## Target density among crystals that contain aluminium

Using AM05 in SIESTA, we look through 11 crystals that contain aluminium one by one for a density of 6.0 g/cm³, within 0.1 g/cm³.

For every candidate, the mean atomic mass is known in advance and is listed below.

```
candidate,mean atomic mass (u)
Al4AsP3 (Amm2),34
Al2O3 (R3m),20
TaAlPb2O6 (Fm-3m),72
AlBSb2 (Cm),70
Al5AuS8 (F-43m),42
AlNi (P4/mmm),43
AlCd2AuTe4 (I-42m),120
Al2In6Sb5As3 (C2),99
Y4Al2Si4SnPb (P-1),71
AlGa3O6 (R3),33
AlAg (R-3m),67
```

Previous results for crystals that contain aluminium point to a trend: a higher mean atomic mass mostly comes with a higher density. The search follows this trend.

A first calculation, for AlAg, yields a density of 6.9 g/cm³. The result is too high. Choosing a lower mean atomic mass, we take AlNi, whose mean atomic mass is 43 u, and get 6.0 g/cm³. This is the crystal in question, found after two runs.